### Finding a crystal with a target surface energy among films that contain tin

Here we search among 13 films that contain tin for a crystal with a surface energy of 0.991 J/m², give or take 0.030 J/m². Each candidate is calculated separately with PBEsol in VASP.

We can draw on earlier calculations here, since they give the mean nearest-neighbour distance of every candidate. The table that follows summarizes them.

```
candidate       crystal structure    film  mean nearest-neighbour distance (Å)
NiCuAgSn(100)              Pmn2_1   4.3 Å                                2.532
HfSnO4(110)                I4_1md   9.6 Å                                2.009
Si2Sn(110)                 I4/mmm   9.4 Å                                2.639
AgAu2Sn(11-20)              P-6m2   6.3 Å                                2.738
PdSn4(110)                   Ccce  11.2 Å                                2.707
GeSnO4(010)                  Cmmm  13.1 Å                                1.933
Si2Ge2SnC(100)               Imm2   3.6 Å                                2.128
CuAg2Sn(100)               Pmn2_1   4.6 Å                                2.743
OsSnS(100)                 Pmn2_1   6.1 Å                                2.363
PtSnS(001)                  P2_13   9.2 Å                                2.400
InPdSn2(11-20)              P-3m1   4.5 Å                                2.697
CuSn(11-20)             NiAs type   8.2 Å                                2.581
Ag3Sn(0001)              P6_3/mmc   9.5 Å                                2.895
```

A helpful pattern comes from earlier results for films that contain tin: when the mean nearest-neighbour distance is larger, the surface energy is mostly lower. We use this to decide where to look.

For NiCuAgSn(100), the first candidate, the result is 1.111 J/m². To bring the value down toward the target, we pick a crystal with a larger mean nearest-neighbour distance, namely Si2Sn(110) with 2.639 Å. It yields 0.676 J/m². From a linear estimate based on the last two results, the target lies at a mean nearest-neighbour distance of about 2.562 Å. Among those left, CuSn(11-20) is nearest (2.581 Å) and gives 0.999 J/m². This crystal therefore meets the target of 0.991 J/m² within the tolerance, and the search stops after three runs.